Finding the pressure that gives SnPbO3 (cubic perovskite) the wanted minimum direct gap

For SnPbO3 (cubic perovskite), the task is to tune the pressure until the minimum direct gap is 2.561 eV to within 0.040 eV. The calculations were done with PBE in VASP 6.6.1. For reference, the setup only allows runs at 0, 3, 6 and 9 GPa.

First run: 0 GPa, giving 2.021 eV.

That first value was too low, and because it came from the setting at the edge of the range, there's just one direction left to try. 6 GPa came next and gave 2.558 eV. This one is inside the tolerance, which ends the search.